Calculations with r2SCAN in the unnamed code were used to determine the volume per atom at which BN (zinc blende) attains a pressure of 1.4 GPa, within 0.5 GPa. Within this study, runs can be made at 5.61, 5.64, 5.67, 5.703, 5.756, 5.857, 5.875, 5.881, 5.905, 5.95, 6.055, 6.056, 6.11 and 6.232 Å³ and at no other setting.

Starting from 6.056 Å³, we obtain −11.0 GPa. At this stage the result was too low. It is known that a smaller volume means a higher pressure, so 5.875 Å³ was chosen next, giving 0.0 GPa.

Linear estimation from the last two results places the target near 5.852 Å³, so we ran 5.857 Å³, which yields 1.2 GPa. The result agrees with the target of 1.4 GPa within the tolerance, so the search stopped here.